# Searching among crystals that contain gallium for a prescribed formation energy

To identify which of 10 crystals that contain gallium reaches a formation energy of −0.303 eV/atom within 0.040 eV/atom, the formation energy is calculated candidate by candidate with PBEsol as implemented in Quantum ESPRESSO 7.5. For each candidate, the volume per atom obtained in earlier calculations is given in the table below.

```
candidate     structure  volume per atom (Å³)
Al2Ga3InN6         P3m1                11.716
GaIn2Cu3O6        P-3m1                12.648
GaRu          CsCl type                13.351
Ga3In3Sb2As4       P3m1                27.422
Mg4Ga2O7       P6_3/mmc                11.239
ZrGa2Cu          P4/nmm                16.107
AlGa2SbN4         P-42m                12.804
Ga2SbN              R3m                18.408
Ga2AsP               Cm                21.349
Ga6AsP5           P-4m2                20.479
```

Among crystals that contain gallium, a larger volume per atom has been found in earlier results to go mostly with a higher formation energy, and the selection was guided accordingly. Calculation of Mg4Ga2O7 as the first candidate yields −2.367 eV/atom. The result lies below the target. Accordingly, Ga2AsP, whose volume per atom of 21.349 Å³ is larger, is calculated next and gives −0.341 eV/atom. The target of −0.303 eV/atom is reached within the tolerance, and the search was completed after two runs with this crystal.